Calculations with r2SCAN in GPAW serve to find the biaxial strain in its plane that brings the ionisation energy of MoO2 (single layer) to 6.62 eV, to within 0.01 eV. Calculations are available only at 0, +1, +2 and +4 %, so the answer must be chosen from these settings.

Starting at 0 % gives 6.89 eV. The value from the first run, made at a limiting setting, exceeds the target. The search therefore continues on the only side left, where +1 % gives 6.80 eV. As the previous step helped but did not suffice, the setting is moved on to +2 %. The result is 6.73 eV. A linear estimate places the target at about +3.6 %. At +4 %, the nearest available setting, the result is 6.62 eV. This meets the target of 6.62 eV within the tolerance, and no further runs are needed.